Goal of this search: a band gap of 1.113 eV for CdTe (zinc blende), with a tolerance of 0.040 eV. The setting varied is thickness of a film with (110) faces. Calculations use PBEsol in Quantum ESPRESSO. For this search, the available settings are 4.6, 9.2, 13.8 and 18.4 Å. Values in between cannot be calculated.

We start at 13.8 Å. The result is 1.216 eV.

Above target. To learn which way to move, a second run is made at 18.4 Å. It gives 1.085 eV. Close enough. The target of 1.113 eV is reached, and the search ends after two runs.